The question is which of 14 crystals that contain cadmium has a minimum optical phonon frequency of 56 cm⁻¹, within 2 cm⁻¹. We calculate the minimum optical phonon frequency one candidate at a time, with r2SCAN in VASP. The table below gives the volume per atom of the candidates, as found in earlier calculations.

| candidate | volume per atom (Å³) |
|---|---|
| CdCu2SnS4 (I-42m) | 21.209 |
| Cd4TeSe3 (P3m1) | 30.447 |
| InCdPS (R3m) | 25.615 |
| MgCdSe2 (R3m) | 27.516 |
| Cd2SeS (P-6m2) | 21.992 |
| MnCdTe2 (R3m) | 33.700 |
| Cd2HgTe3 (I-4m2) | 35.382 |
| CdHgS2 (P-4m2) | 25.823 |
| Mg2CdO3 (I4/mmm) | 10.884 |
| MgCd3O4 (P-4m2) | 15.192 |
| Mg2CdBi2 (P-3m1) | 28.729 |
| Cd3TeS2 (I-4m2) | 28.448 |
| HgCdSe2 (R3m) | 29.299 |
| AlCd2 (I4/mmm) | 21.068 |

We are guided by earlier results for crystals that contain cadmium, in which those with a larger volume per atom mostly show a lower minimum optical phonon frequency.

1. For Cd3TeS2, the first candidate, the minimum optical phonon frequency is 38 cm⁻¹.
2. We are below the target, so we move to a smaller volume per atom and take InCdPS (25.615 Å³). The result is 48 cm⁻¹.
3. Treating the last two results as lying on a straight line, we expect the target near a volume per atom of 23.349 Å³. We take Cd2SeS, whose volume per atom of 21.992 Å³ is closest, and get 57 cm⁻¹.

With this crystal the target of 56 cm⁻¹ is met, and the search ends after three runs.